Which of 14 crystals of space group P3m1 that contain selenium has a band gap of 2.22 eV, within 0.10 eV? Candidates are calculated one after another with TASK in GPAW. The crystal structures had been relaxed with PBE before these calculations.

Each candidate's mean atomic mass, known beforehand, is given in the following table.

```json
[
  {"candidate": "Zn2SeS", "mean atomic mass (u)": 60.45},
  {"candidate": "HgCdSe2", "mean atomic mass (u)": 117.74},
  {"candidate": "Zn2CdSe3", "mean atomic mass (u)": 80.01},
  {"candidate": "Cd6TeSe2S3", "mean atomic mass (u)": 88.02},
  {"candidate": "Zn2CdTe2Se", "mean atomic mass (u)": 96.22},
  {"candidate": "CdSnSe2", "mean atomic mass (u)": 97.27},
  {"candidate": "Zn6Te2SeS3", "mean atomic mass (u)": 68.55},
  {"candidate": "ZnCdSe2", "mean atomic mass (u)": 83.93},
  {"candidate": "MgZnSeS", "mean atomic mass (u)": 50.18},
  {"candidate": "Mg2SeS", "mean atomic mass (u)": 39.91},
  {"candidate": "CdPbSe2", "mean atomic mass (u)": 119.39},
  {"candidate": "Zn2HgSeS2", "mean atomic mass (u)": 79.07},
  {"candidate": "Zn2CdSeS2", "mean atomic mass (u)": 64.38},
  {"candidate": "GeSn2Te2Se", "mean atomic mass (u)": 107.37}
]
```

Earlier results for crystals of space group P3m1 that contain selenium show that those with a higher mean atomic mass mostly have a smaller band gap. This guides the choice among the candidates. For CdSnSe2, the first candidate, the calculation gives 1.60 eV. Since the result falls short of the target, ZnCdSe2 follows, its mean atomic mass being lower at 83.93 u. The result is 2.08 eV. From a linear estimate the target lies near a mean atomic mass of 80.04 u. Among the candidates left, Zn2CdSe3 at 80.01 u is closest. It returns 2.15 eV. This is the crystal the search was looking for, found after three runs.